The question is which of 13 crystals of space group P4/mmm has an elastic constant C12 of 99.9 GPa, within 7.0 GPa. The elastic constant C12 was calculated for one candidate at a time, with PET-MAD-S 1.6 in UPET 0.3.1. The table below gives the formation energy of the candidates, taken from earlier calculations.

| candidate | formation energy (eV/atom) |
|---|---|
| Sr2AsH | −1.032 |
| HgPbS2 | −0.362 |
| K2AlF5 | −3.546 |
| Tl2IBr | −0.977 |
| TiNbAl5Cu | −0.325 |
| Ge2TeSe | −0.044 |
| VMoC2 | −0.231 |
| TaNbSi2 | −0.164 |
| MgZn3Bi2S | 0.050 |
| K2NaBiF6 | −2.783 |
| CsAgClF | −1.467 |
| WTeS6 | 0.400 |
| InAu2Pd | −0.303 |

The choice of the next candidate is guided by earlier results for crystals of space group P4/mmm, in which a higher formation energy mostly coincided with a higher elastic constant C12.

The calculation for InAu2Pd, the first candidate, gives 115.1 GPa. That is too high, so the next candidate should have a lower formation energy: HgPbS2, at −0.362 eV/atom. It gave 52.9 GPa. Since the result is below the target, I chose a crystal with a higher formation energy, namely TiNbAl5Cu (−0.325 eV/atom), which gave 97.4 GPa. That matches the target of 99.9 GPa, so this crystal is the one looked for.